Target: a minimum direct gap of 2.9 eV, within 0.3 eV, among 13 crystals of space group Fm-3m. Each candidate is calculated separately with r2SCAN in VASP. Structures: relaxed with PBE prior to the calculations reported here.

Candidates and their known mean atomic mass:

<table>
<tr><th>candidate</th><th>mean atomic mass (u)</th></tr>
<tr><td>Cs2SnCl6</td><td>66</td></tr>
<tr><td>Rb2SnI6</td><td>117</td></tr>
<tr><td>Ba2ZrHfO6</td><td>64</td></tr>
<tr><td>RbPb2IO6</td><td>72</td></tr>
<tr><td>HfZnF6</td><td>45</td></tr>
<tr><td>SrTi2PbO6</td><td>49</td></tr>
<tr><td>Cs2RbInF6</td><td>58</td></tr>
<tr><td>Cs2LiInF6</td><td>50</td></tr>
<tr><td>Ba2TaAlO6</td><td>58</td></tr>
<tr><td>Cs2TeCl6</td><td>67</td></tr>
<tr><td>K2SiF6</td><td>24</td></tr>
<tr><td>Sr2HfSnO6</td><td>57</td></tr>
<tr><td>Cs2SnI6</td><td>127</td></tr>
</table>

Trend for crystals of space group Fm-3m from earlier results: higher mean atomic mass, mostly smaller minimum direct gap. The search follows this trend. Run 1: Ba2TaAlO6, minimum direct gap 4.0 eV. The result is too high. RbPb2IO6, with a higher mean atomic mass of 72 u, follows and gives 2.3 eV. The straight line through the two latest results reaches the target near a mean atomic mass of 67 u. The nearest candidate left is Cs2TeCl6, at 67 u, which gives 3.1 eV. This crystal satisfies the tolerance for the target value 2.9 eV, which ends the search after three runs.